Screening crystals that contain selenium for a target Young's modulus

Target: a Young's modulus of 49.0 GPa within 2.0 GPa, among 12 crystals that contain selenium. Each candidate is calculated in turn with PET-OMat-S+D3(BJ) in UPET. Earlier calculations give the volume per atom of each candidate:

| candidate | structure | volume per atom (Å³) |
|---|---|---|
| W2TeSe3 | Imm2 | 21.25 |
| ZrHfSn4Se4S8 | Cm | 23.22 |
| In6Te2Se3S | Cm | 30.91 |
| Zn3CdTe2Se2 | P3m1 | 26.91 |
| Sc2SeS2 | P-3m1 | 26.89 |
| Mo2TeSe3 | P-3m1 | 20.86 |
| Bi6Te3Se2S4 | Cm | 28.78 |
| TiSnSe2S2 | P3m1 | 22.17 |
| ZrSnSe2S2 | P-3m1 | 23.37 |
| Mg4Te2SeS | Pm | 28.16 |
| In8Te2Se3S3 | Cm | 29.76 |
| Hf3Se5S | P31m | 23.89 |

The search is guided by earlier results for crystals that contain selenium: where the volume per atom is larger, the Young's modulus is mostly lower. First candidate: Hf3Se5S, 68.7 GPa. The value is above the target, so the next candidate has a larger volume per atom. This is Zn3CdTe2Se2 (26.91 Å³), which gives 47.8 GPa. Match found after two runs: this crystal meets 49.0 GPa within tolerance.